Among 9 films that contain silicon, one is to be found whose ionisation energy equals 5.1 eV within a tolerance of 0.1 eV. The candidates are calculated one after another, with PBE in VASP 6.6.1.

The following values of the band gap are available from earlier calculations.

| candidate | crystal structure | film | band gap (eV) |
|---|---|---|---|
| Si3Ge(11-20) | R3m | 3.9 Å, H-capped | 2.13 |
| Si3Cl(111) | – | 10 Å, H-capped, Cl at the surface | 0.96 |
| Si3Sn(010) | Fmm2 | 9.7 Å, H-capped | 0.77 |
| Cd2Si2BiAs3(11-20) | – | 8 Å, Bi at the surface | 0.24 |
| TiSiC2(11-20) | P3m1 | 6.5 Å | 0.79 |
| TiPtSi(110) | half-Heusler | 10.4 Å | 0.15 |
| Ga2SiGeO7(010) | Cm | 4.1 Å | 0.56 |
| SiSn(10-10) | wurtzite | 3.7 Å, H-capped | 1.46 |
| HfSiO4(010) | Cmmm | 6.6 Å | 2.13 |

Earlier results for films that contain silicon show that those with a larger band gap mostly have a higher ionisation energy. This is used to guide the choice of the next candidate.

1. TiSiC2(11-20) is calculated first. The result is 4.2 eV.
2. As the result is too low, SiSn(10-10) is taken next, its band gap of 1.46 eV being larger. The calculation gives 4.9 eV.
3. Since the result falls short of the target, the next candidate should have a larger band gap. Si3Ge(11-20) is chosen (2.13 eV), and 5.1 eV is obtained.

This result is within the tolerance of the target, so the search among the crystals is complete.